For BaAlSi (P-6m2), the biaxial strain in the (0001) plane is varied until the density reaches 4.01 g/cm³ within 0.01 g/cm³. Each run is an AM05 calculation in VASP. The data set covers -1.5, -1, -0.5 and 0 % and no intermediate settings.

First, at -0.5 %: 3.98 g/cm³.

So far the result is too low, and stretching a crystal usually lowers its density. This points to -1 % as the next setting. It gives 4.01 g/cm³.

Since this lies within the tolerance of the target, no further runs are needed.